# ZrTiPb2O6 (R3m): search over biaxial strain in the (0001) plane for a target effective electron mass

Aim of this series: the biaxial strain in the (0001) plane giving ZrTiPb2O6 (R3m) an effective electron mass of 1.450 mₑ within 0.010 mₑ, found from runs with PBE in the unnamed code. Runs were possible only at -1, -0.5, 0 and +0.5 %.

The series began at −0.5 %, with a result of 1.407 mₑ.

Since the value was too low and one run gave no direction, the next run was placed at 0 %. Result: 1.480 mₑ.

The search ended without a match. The target, 1.450 mₑ, lay between the results for −0.5 % and 0 %, two neighbouring settings, yet both missed it by more than the tolerance. 0 % came closest at 1.480 mₑ. Linear interpolation put the target at roughly −0.21 %.